For Sc2SiGeO7 (Cm), a volume per atom of 11.59 Å³ is targeted, with a tolerance of 0.04 Å³. The pressure is varied, and each setting is calculated with rigid-ion Morse in LAMMPS 22 Jul 2025. Only the settings 0, 4, 8 and 12 GPa are accessible in the calculations.

A first calculation is made at 0 GPa. It yields 12.13 Å³.

The last result was too high. The correction follows from the fact that pressure lowers the volume per atom. The next run was made at 8 GPa. This gave 11.59 Å³. With this result, the target of 11.59 Å³ is met within the tolerance. The search is complete.